A search over the biaxial strain in the (100) plane for a chosen volume per atom of ZrTiO4 (Cmmm)

This search aims to find the biaxial strain in the (100) plane at which ZrTiO4 (Cmmm) attains a volume per atom of 11.2 Å³, to within 0.1 Å³, using PET-OMAD-S calculations in UPET 0.3.1. Because the runs could be performed only at -1.6, -0.8, 0, +0.8 and +1.6 %, the search for the wanted value is restricted to these settings.

The search opens with a run at +1.6 %, which gives 11.8 Å³.

The value so far was too high. Because stretching a crystal usually gives it more volume, the next run used 0 %, which gave 11.5 Å³.

The straight line through the two latest points crosses the target at about -1.60 %, and the nearest available setting, -1.6 %, yields 11.2 Å³.

This meets the target of 11.2 Å³ within the tolerance, and the search stops.